The task is to find the strain along [100] under uniaxial stress for which the minimum direct gap of ZrIn2F6 (C2/m) equals 3.32 eV, allowing 0.01 eV. Runs are done with r2SCAN+SOC in the unnamed code. Only -2, -1, 0, +1 and +2 % can be run, and nothing else is available.

Run 1, at 0 %, gives 3.30 eV. The value is too low, but a single run gives no direction. Tried −1 % next and got 3.28 eV. The last two runs, joined by a straight line, meet the target at roughly +1.0 %. Using +1 %, the nearest available, gives 3.32 eV. Inside the tolerance, so search finished. Total: three runs.